# A target density among crystals of space group I4/mmm that contain sulfur

Which of 13 crystals of space group I4/mmm that contain sulfur has a density of 5.448 g/cm³, within 0.200 g/cm³? We calculate the density for one candidate at a time, with PBE in SIESTA 5.4.2. We already know the mean atomic mass for each candidate:

| candidate | mean atomic mass (u) |
|---|---|
| Bi2SO2 | 96.4 |
| Mg4CuS5 | 32.1 |
| Sr2RhS2O2 | 53.5 |
| SrMg2Sn2S5 | 53.4 |
| Mg2HgSn2S5 | 64.7 |
| BaAu2S2 | 119.1 |
| Ga3SbS4 | 57.4 |
| BaAg2S2 | 83.4 |
| BaCu2S2 | 65.7 |
| Sb2TeS2 | 87.0 |
| Sr2IrS2O2 | 66.2 |
| Nb2S5 | 49.4 |
| CaMg2Sn2S5 | 48.6 |

Among crystals of space group I4/mmm that contain sulfur, a higher mean atomic mass mostly goes with a higher density, as earlier results show. This guides our next pick.

The search begins with Nb2S5, at a density of 2.374 g/cm³. Below the target. Next comes Sb2TeS2, with a higher mean atomic mass of 87.0 u. It gives 5.502 g/cm³. This crystal meets the target. No further calculation is needed.